A formation energy of -2.687 eV/atom, to within 0.100 eV/atom, is sought among 11 crystals that contain niobium. One candidate at a time is calculated with PBEsol in GPAW. The mean nearest-neighbour distance of each candidate is known from earlier calculations and is listed in the following table.

| candidate | mean nearest-neighbour distance (Å) |
|---|---|
| Nb2RuMo (P4/mmm) | 2.736 |
| HfNb2VSi8 (Imm2) | 2.502 |
| TaNbO4 (Pmmm) | 2.010 |
| LaNbO4 (Cmmm) | 2.042 |
| NbWC (P3m1) | 2.131 |
| TiTaNbN3 (C2/c) | 2.124 |
| NbGe2 (P6_222) | 2.658 |
| TaNbSi2 (R-3m) | 2.552 |
| Nb6ZnNi (Pm-3) | 2.562 |
| Ti2TaNbRu4 (P4/mmm) | 2.650 |
| Ta2Nb3VN6 (P3m1) | 2.183 |

The choice is guided by earlier results for crystals that contain niobium, in which the formation energy is mostly higher where the mean nearest-neighbour distance is larger.

The first candidate is NbWC, and its formation energy comes out as -0.364 eV/atom. Since the result is too high, a smaller mean nearest-neighbour distance is required. The candidate TaNbO4 (2.010 Å) gives -2.633 eV/atom. This is the crystal that was sought, and the search ends after two runs.